The pressure at which SnPbBiP (R3m) reaches a target volume per atom

For SnPbBiP (R3m), we search for the pressure that gives a volume per atom of 34.375 Å³ within 0.300 Å³. The calculations use PBE in VASP 6.6.1. The available settings are 0, 1, 2, 3 and 4 GPa, and no others.

The search begins at 0 GPa, where the result is 34.902 Å³. The value so far is too high. Since pressure lowers the volume per atom, the next run moves to 2 GPa, which gives 32.228 Å³. Between 0 GPa and 2 GPa the result passes the target, so we run at 1 GPa next. This gives 33.638 Å³. The target of 34.375 Å³ lies between the results for 0 GPa and 1 GPa, two neighbouring settings, but neither result falls within the tolerance. The closer of the two is 0 GPa, with 34.902 Å³. A straight line between both results reaches the target at about 0.4 GPa.